Tuning the mean nearest-neighbour distance of FeWO4 (P2/c): a search over strain along [001] under uniaxial stress

The aim is to find the strain along [001] under uniaxial stress at which the mean nearest-neighbour distance of FeWO4 (P2/c) reaches 1.9318 Å, to within 0.0003 Å. This is determined from calculations with PET-OMat-S in UPET 0.3.1. Runs can be carried out at -1.6, -0.8, 0, +0.8 and +1.6 %, and nowhere in between.

Starting at 0 %, the result is 1.9293 Å. At this stage the result is too low. It is known that stretching a crystal usually moves its atoms apart, so the search moved to +1.6 %, which gave 1.9324 Å. Since the target falls between the values at 0 % and +1.6 %, +0.8 % is tried next. It gives 1.9310 Å. The search ends without a match. Settings +0.8 % and +1.6 % are neighbours whose results bracket 1.9318 Å, yet both fall outside the tolerance. Of the two, +1.6 % comes closest at 1.9324 Å. Linear interpolation puts the target at roughly +1.26 %.